Which of 9 films with (110) faces has an ionisation energy of 6.6 eV, within 0.1 eV? The ionisation energy is calculated with HSE06@PBE in GPAW, one candidate at a time. These calculations start from structures relaxed beforehand with r2SCAN.

The table below gives the band gap of every candidate. These values come from earlier calculations.

| candidate | crystal structure | film | band gap (eV) |
|---|---|---|---|
| SnSeS(110) | Imma | 10.6 Å | 1.363 |
| KCl(110) | rock salt | 8.8 Å | 5.615 |
| LiGaSe2(110) | I-42d | 8.3 Å | 3.358 |
| SrS(110) | rock salt | 4.2 Å | 3.550 |
| NbRuSb(110) | half-Heusler | 8.7 Å | 0.501 |
| K2NaAlF6(110) | Fm-3m | 5.7 Å | 7.419 |
| Cd3SeS2(110) | Cmc2_1 | 18.8 Å | 2.139 |
| AlN(110) | zinc blende | 4.6 Å | 2.856 |
| C(110) | diamond | 5.0 Å, H-capped | 3.187 |

Earlier results for films with (110) faces show that those with a larger band gap mostly have a higher ionisation energy. This guides the choice of candidate.

SnSeS(110) is calculated first. It gives 6.4 eV.

This is too low. So a crystal with a larger band gap is next: Cd3SeS2(110), with a band gap of 2.139 eV. It gives 6.5 eV.

The crystal matches the target within the tolerance. The search ends.